### Screening crystals that contain molybdenum for a target value of the formation energy

Among 15 crystals that contain molybdenum, one is sought whose formation energy equals −0.6413 eV/atom within 0.0400 eV/atom. The candidates are calculated one after the other with PET-OMAD-S in UPET 0.3.1. Already known for all candidates is the mean atomic mass, listed in the table below.

```
candidate          mean atomic mass (u)
AgPtMo2 (Pmm2)                      124
TaW3Mo2B2P2 (Pm)                    101
ZrHfMo4N6 (P312)                     61
RuWMo2 (Heusler)                    119
TiNbMo4 (P2/m)                       87
ZrMoC2 (P3m1)                        53
Zr2TiMoSi8 (Amm2)                    46
Ru2MoSi4Ge2 (Cm)                     62
CaMgMo2N6 (Cm)                       34
Ti2WMoCN (Pmm2)                      67
ScNbVMo (Pm)                         71
HfMoN2 (C2/m)                        76
NbMo5 (Cmmm)                         95
TaV2MoGe2 (P4mm)                     87
Mo6SiGe (Pm-3)                       85
```

The choice is guided by earlier results for crystals that contain molybdenum: where the mean atomic mass is higher, the formation energy is mostly higher as well. The first candidate is Ru2MoSi4Ge2, whose formation energy comes out as −0.3700 eV/atom. As the value exceeds the target, the next candidate should have a lower mean atomic mass. This is ZrMoC2, at 53 u, which gives −0.0328 eV/atom. The value for ZrMoC2 departs from the target, contrary to expectation from the mean atomic mass. Other factors evidently play a part. The search proceeds. As the value exceeds the target, the next candidate should have a lower mean atomic mass. This is CaMgMo2N6, at 34 u, which gives −0.6259 eV/atom. This lies within the tolerance, and the crystal is accordingly the one sought.